The aim is to set the biaxial strain in the (0001) plane so that GaInAsP (R3m) reaches an in-plane stress of −2.0 GPa, to within 0.2 GPa. Calculations with PBE in VASP 6.6.1 are used for this. The available settings are -1.5, -0.75, +0.75 and +1.5 %. No others can be run.

A first calculation at +1.5 % gives 1.9 GPa. The result so far is too high. Physics gives a guide here: more stretching needs more tensile stress. Following it, we choose −0.75 % and obtain −1.0 GPa. From the last two runs, a linear estimate gives roughly −1.53 %. The closest setting we can use is −1.5 %. There the value is −2.1 GPa. That is close enough to −2.0 GPa. The search stops after three runs.